The band gap of AsP (single layer) is to be brought to 1.02 eV, within 0.03 eV, by varying the biaxial strain in its plane. Each run is an HSE06@PBE calculation in GPAW 26.7.0. The geometries come from a prior relaxation with PBEsol. Only the settings -1.5, -0.75, 0, +0.75 and +1.5 % are available for runs.

Starting at 0 %, the result is 1.17 eV. This is too high, and one run does not show which way to go. A second run at -0.75 % gives 1.03 eV. This lies within the tolerance of the target, so no further run is needed. Total: two runs.